# Dependence of the volume per atom of Mn2Al (I4/mmm) on the biaxial strain in the (110) plane

Calculations with r2SCAN, performed in GPAW, are used to find the biaxial strain in the (110) plane at which Mn2Al (I4/mmm) has a volume per atom of 11.436 Å³, allowing a deviation of 0.020 Å³. Calculations are available only at the settings -1, -0.5, 0, +0.5 and +1 %.

The search begins at -1 %, where the result is 11.203 Å³.

At this stage the value was too low. It is known that stretching a crystal usually gives it more volume. The search therefore turned to -0.5 %, and the result was 11.283 Å³.

From the last two runs, a linear estimate puts the target at roughly +0.46 %. At +0.5 %, the nearest setting available, the result is 11.443 Å³.

This is close enough to the target of 11.436 Å³, and the search stops.